Using PET-OMat-S in UPET 0.3.1, candidates among 12 crystals of space group Pmm2 are calculated one by one until one has a transverse speed of sound within 0.1 km/s of 2.2 km/s. Earlier calculations give the following values of volume per atom for the candidates.

| candidate | volume per atom (Å³) |
|---|---|
| NiPdPtRu3 | 13.9 |
| NiCu2Ag3Sn2 | 16.7 |
| Co4Cu5Pt3 | 12.7 |
| Fe3Ni4Pd2Pt3 | 13.1 |
| V2GeSnH2 | 11.7 |
| NbMoN2 | 10.6 |
| In2Ni3Cu3 | 13.6 |
| TiTaCN | 10.8 |
| MnFe2Ni4Pt | 12.1 |
| TiTa2NbN4 | 10.7 |
| Fe8Co4NiPd3 | 12.3 |
| Fe2Ni4PtIr | 12.2 |

Since earlier results for crystals of space group Pmm2 mostly pair a larger volume per atom with a lower transverse speed of sound, this trend directs the search. First comes V2GeSnH2. Its transverse speed of sound is 3.2 km/s. To bring the value down, In2Ni3Cu3 is taken next, since its volume per atom is larger (13.6 Å³). The result is 2.2 km/s. Here the crystal meets the target of 2.2 km/s, and no further candidates need checking.